**Finding the biaxial strain in the (100) plane that gives HfTiMo2Si8 (Pm) a chosen strain normal to the plane**

Calculations with r2SCAN in the unnamed plane-wave code are used to find the biaxial strain in the (100) plane at which the strain normal to the plane of HfTiMo2Si8 (Pm) comes to -0.83 %, within 0.20 %. Only the settings -1.6, -0.8, +0.8 and +1.6 % are available for runs.

A first run is made at -1.6 %. It gives 1.75 %.

It is known that a crystal that is stretched in a plane usually gets thinner across it. As the value obtained so far is too high, the search moves to +0.8 %, and the result there is -0.70 %. Since this falls within the tolerance, the search is complete after two runs.